Finding the biaxial strain in the (001) plane that gives GeSiC2 (P-4m2) a set mean nearest-neighbour distance

We want the biaxial strain in the (001) plane at which the mean nearest-neighbour distance of GeSiC2 (P-4m2) reaches 1.8884 Å, within 0.0009 Å. LDA calculations in Quantum ESPRESSO answer this. Only a fixed set of settings is available: -2.25, -1.5, -0.75 and 0 %.

The search starts at 0 %, with a result of 1.9010 Å.
Here stretching a crystal usually moves its atoms apart. Our result is too high, so −0.75 % is the sensible next step. It yields 1.8950 Å.
The linear estimate from the last two runs is about −1.57 %. The nearest setting we can use is −1.5 %. The result is 1.8889 Å.
That is close enough to 1.8884 Å, and we stop here after three runs.